Pressure as a handle on the maximum zone-centre phonon frequency without LO shift of ScAlN2 (P3m1)

We look for the pressure that gives ScAlN2 (P3m1) a maximum zone-centre phonon frequency without LO shift of 658.2 cm⁻¹, within 4.0 cm⁻¹, using PBE calculations in VASP 6.6.1. You may choose from 0, 4, 8, 12 and 16 GPa, and no other settings are possible.

The first run, at 16 GPa, gives 729.5 cm⁻¹. Since the starting setting was an extreme one and its result came out too high, the search can only move in one direction. Trying 8 GPa gives 687.0 cm⁻¹. Next, a linear estimate from the last two runs gives about 2.6 GPa, so the run is made at 4 GPa. It gives 673.1 cm⁻¹. Drawing a straight line through the last two results gives an estimate of about -0.3 GPa. We run at 0 GPa, the nearest available setting, and get 656.6 cm⁻¹. With this, the result is within the tolerance and we stop after four runs.